A search through crystals that contain lutetium for a given elastic constant C12

The task is to find a crystal among 15 crystals that contain lutetium whose elastic constant C12 is 102.95 GPa. A deviation of 4.00 GPa is allowed. We calculate one candidate after another with SevenNet-0 in SevenNet.

For each candidate, the formation energy is already known from previous calculations. The table collects them.

```
candidate,structure,formation energy (eV/atom)
Lu2ScAlO6,R3,-3.47
LuGaO3,R-3,-2.73
LuScAl2O6,P4/mmm,-3.03
Lu3Sc5Te,P-62m,-0.30
La2LuY3O9,P3m1,-3.50
LaLuGa2O6,P4/mmm,-2.51
La2LuYO6,P3m1,-3.48
LuMnCoSi2,I-4m2,-0.73
LuYSn6,P4/mmm,-0.40
LuCuO3,cubic perovskite,-1.72
LuMn2AlAs,I4mm,-0.48
LuGa2Ni2C,I4/mmm,-0.19
LuYSc2O6,R3,-3.53
LuCdSn,half-Heusler,-0.28
LuAl2GaO6,R3,-2.87
```

Earlier results for crystals that contain lutetium show a trend. Those with a higher formation energy mostly have a lower elastic constant C12. We use this to choose the next candidate.

The first candidate is LuCdSn. Its elastic constant C12 comes out as 54.79 GPa.

The last result is too low. We therefore try LaLuGa2O6, whose formation energy of −2.51 eV/atom is lower. This gives 142.82 GPa.

The last two results give a linear estimate. The target should lie at a formation energy of about −1.50 eV/atom. Among those left, LuCuO3 is closest at −1.72 eV/atom. It yields 109.31 GPa.

This is too high. So we pick a crystal with a higher formation energy: LuMnCoSi2, with −0.73 eV/atom. It gives 114.29 GPa.

Against the rule of thumb, LuMnCoSi2 moved the result away from the target. So the formation energy does not explain everything. The search continues. We are above the target. Next is Lu3Sc5Te, with a higher formation energy of −0.30 eV/atom. Its result is 54.42 GPa.

A linear estimate from the last two results points to a formation energy near −0.65 eV/atom. The closest remaining candidate is LuMn2AlAs (−0.48 eV/atom). The result is 102.10 GPa.

This is the crystal we were looking for. The search stops here.